We screen 11 crystals of space group Pbca for a minimum direct gap of 1.111 eV, within 0.200 eV, calculating one candidate after another with r2SCAN in the unnamed plane-wave code. The table lists the volume per atom of the candidates, taken from earlier calculations.

\begin{tabular}{lr}
\hline
candidate & volume per atom (Å³) \\
\hline
SnO2 & 12.63 \\
ZrO2 & 13.35 \\
ZnSb & 24.45 \\
LaTaO4 & 13.86 \\
CdSb & 29.43 \\
GeO2 & 9.66 \\
In2O3 & 12.53 \\
ZnAs & 19.42 \\
CdAs & 23.96 \\
TiO2 & 10.72 \\
SiO2 & 8.04 \\
\hline
\end{tabular}

Earlier results for crystals of space group Pbca show that those with a larger volume per atom mostly have a smaller minimum direct gap, which guides the choice.

The first candidate is SnO2, with a minimum direct gap of 2.026 eV.

Since the value exceeds the target, LaTaO4 follows, with a larger volume per atom (13.86 Å³) and a result of 3.229 eV.

Against the rule of thumb, LaTaO4 moved the result away from the target. The volume per atom is not all that counts, and the search goes on. To lower the result, ZnAs is chosen for its larger volume per atom of 19.42 Å³. It gives 1.025 eV.

This is within tolerance of the target, 1.111 eV, so this crystal is the one sought. The search took three runs.